Among 12 crystals that contain niobium, I searched for one whose Young's modulus equals 447.24 GPa to within 10.00 GPa, using PET-OMAD-S calculations in UPET 0.3.1, one candidate at a time. For reference, the candidates and their volume per atom, known from earlier calculations, are:

| candidate | structure | volume per atom (Å³) |
|---|---|---|
| Nb3BC | Pmc2_1 | 11.973 |
| Ta4Nb2N3 | C2/m | 13.136 |
| HfTi2NbSi4 | Pmmm | 15.301 |
| TaNb2WO8 | P-1 | 11.496 |
| TaNbAl6 | Amm2 | 15.614 |
| Ta2NbB6 | R-3m | 9.056 |
| NbAs | I4_1md | 17.209 |
| Nb7V | P2/m | 17.010 |
| TaNb3P4 | C2 | 15.540 |
| Nb3V | Fm-3m | 16.448 |
| Zr2Nb4C3 | P-3m1 | 14.685 |
| TaNbW12 | Cmmm | 15.935 |

Among crystals that contain niobium, a larger volume per atom has mostly gone with a lower Young's modulus in earlier results, and I chose candidates accordingly.

1. For the first candidate, NbAs, the calculation gives 193.68 GPa.
2. Since the result falls short of the target, the next candidate has a smaller volume per atom. I took Nb3BC (11.973 Å³) and obtained 384.20 GPa.
3. To raise the result, I turned to TaNb2WO8, which has a smaller volume per atom of 11.496 Å³. Its result is 276.16 GPa.
4. This does not follow the rule of thumb: TaNb2WO8 lies further from the target. The volume per atom alone therefore does not decide the result, and I continued. Since the result falls short of the target, the next candidate has a smaller volume per atom. I took Ta2NbB6 (9.056 Å³) and obtained 452.56 GPa.

This crystal is therefore the one I was looking for.